Adjustment of biaxial strain in the (010) plane to obtain a given density in WSnO4 (Pnna)

The search described here concerns the biaxial strain in the (010) plane at which the density of WSnO4 (Pnna) attains 7.67 g/cm³, allowing a deviation of 0.03 g/cm³. It relies on calculations with PBEsol, run in VASP 6.6.1. For this purpose, computations are limited to the values -2.4, -1.2, 0, +1.2 and +2.4 %.

The starting point is -1.2 %, which gives 7.59 g/cm³.

The result so far is too low. The relation that stretching a crystal usually lowers its density determines the side on which the search continues, and the calculation at -2.4 % yields 7.73 g/cm³.

Although the results for the adjacent settings -2.4 % and -1.2 % enclose the target of 7.67 g/cm³, both lie outside the tolerance. Of the two, -2.4 % gives the closer value, 7.73 g/cm³. On a linear interpolation the target would be reached at about -1.9 %.